This brief records a search among 10 crystals of four elements for a bulk modulus of 214.0 GPa (tolerance 6.0 GPa). Each candidate is calculated in turn with UPET 0.3.1 at the PET-MAD-S 1.6 level.

Values of the volume per atom, known from earlier calculations, are listed for all candidates below.

\begin{tabular}{lrr}
\hline
candidate & structure & volume per atom (Å³) \\
\hline
HfVSiN & R3m & 13.2 \\
TiCu2WO6 & R-3 & 10.4 \\
YSc2InN4 & P4mm & 12.6 \\
Sc3AlInN5 & P2/m & 11.0 \\
YScInN3 & Amm2 & 15.1 \\
Cs2NaAlCl6 & Fm-3m & 27.2 \\
ZrHfTiN3 & P3m1 & 11.1 \\
AlGa2P2N & Cm & 16.8 \\
Ga2InAsP2 & I-4m2 & 22.9 \\
TaNb2CN2 & Imm2 & 11.0 \\
\hline
\end{tabular}

Previous calculations on crystals of four elements show that a lower bulk modulus is mostly found together with a larger volume per atom. The next candidate is chosen with this in mind. The first result, for YScInN3, is 143.7 GPa. Since the value falls short of the target, the next candidate has a smaller volume per atom. This is TiCu2WO6 (10.4 Å³), which yields 213.1 GPa. This crystal therefore meets the requirement, and the search concludes after two runs.